Calculations with GLLB-SC in GPAW serve to find the biaxial strain in the (0001) plane that brings the minimum direct gap of NaSrP (P-62m) to 3.096 eV, to within 0.004 eV. The crystal structures had been relaxed beforehand with PBE. Calculations are available only at -1, -0.5, 0, +0.5 and +1 %, so the answer must be chosen from these settings.

The search begins at 0 % with a value of 3.062 eV.

The result lies below the target, but one run cannot tell which way the setting should move. A run at -1 % gives 3.096 eV.

This meets the target of 3.096 eV within the tolerance, and no further runs are needed.